Adjusting strain along [1-100] under uniaxial stress in Ru4Si3Ge (R3) until the density matches the target

Using MACE-MPA-0 in MACE 0.3.16, I vary the strain along [1-100] under uniaxial stress until the density of Ru4Si3Ge (R3) is 8.535 g/cm³ to within 0.010 g/cm³. Runs are possible at -2.4, -1.2, 0, +1.2 and +2.4 % and at no other setting.

At 0 % the result is 8.593 g/cm³. Result is too high. From physics, stretching a crystal usually lowers its density. Next I ran +1.2 %, and it gave 8.538 g/cm³. That matches 8.535 g/cm³ within tolerance. Done.